The question was which of these 15 crystals of space group Cmcm has a formation energy of −1.77 eV/atom, give or take 0.09 eV/atom. I ran the candidates one by one with PBE+U in VASP.

The table lists the mean atomic mass of each candidate. These values were known beforehand.

| candidate | mean atomic mass (u) |
|---|---|
| Mn2InAsO6 | 39.6 |
| EuIn4Cu | 112.5 |
| Eu2TmSn5 | 133.3 |
| KVCdF7 | 33.5 |
| Cs3NiCuO4 | 65.0 |
| RbLiVO3 | 31.9 |
| VCrO4 | 27.8 |
| Rb3MnCuO4 | 48.8 |
| NaVCoO4 | 28.1 |
| CsMnAgO3 | 57.3 |
| CsCrCoF7 | 37.7 |
| GdRu2SiC | 79.9 |
| V2FeO5 | 29.7 |
| Hf2CoO5 | 62.0 |
| Gd2Ga9Ir3 | 108.5 |

I chose by mean atomic mass. In earlier results for crystals of space group Cmcm, crystals with a higher mean atomic mass mostly have a higher formation energy.

I started with Rb3MnCuO4, which gave −1.54 eV/atom.

The value was too high, so the next candidate needed a lower mean atomic mass. CsCrCoF7 has 37.7 u. Its result was −2.63 eV/atom.

A straight line through the last two results puts the target at a mean atomic mass of about 46.5 u. Of those left, Mn2InAsO6 comes nearest, at 39.6 u. It gave −1.81 eV/atom.

That matches −1.77 eV/atom within the tolerance. This is the one. It took three runs.